Matching a target formation energy within crystals that contain aluminium

The aim is to find, among 14 crystals that contain aluminium, a crystal whose formation energy is within 0.05 eV/atom of -1.17 eV/atom. Each candidate is calculated in turn with PBEsol in VASP 6.6.1.

The volume per atom of each candidate, known from earlier calculations, is listed below.

```
candidate      structure  volume per atom (Å³)
CrAl2FeCo4          R-3m                11.164
Al8Ge5B             R-3m                20.195
Al2Re          CdI2 type                14.284
ScAlGaInN4            Pm                12.835
AlGaSe3               Cm                22.048
Al2GaN3             P3m1                10.766
AlGa3In4N8          P3m1                13.280
AlInPt5           P4/mmm                16.042
AlInBiAs            Pmm2                29.808
Mn4Al8Co2CuAu       Fmmm                12.706
Al5Ga3Sb4As4          Cm                26.407
Al5Ni3CuIr          P4mm                12.318
Y6ScAlN8            R-3m                13.161
Al9AgIrRu           P4mm                14.862
```

Among crystals that contain aluminium, a larger volume per atom has mostly gone with a higher formation energy in earlier results. The choice is guided by this.

Al9AgIrRu comes first and gives -0.25 eV/atom. The value exceeds the target, so Al2GaN3, with a smaller volume per atom of 10.766 Å³, comes next and gives -1.20 eV/atom. This result is within tolerance of the target, so this is the crystal sought.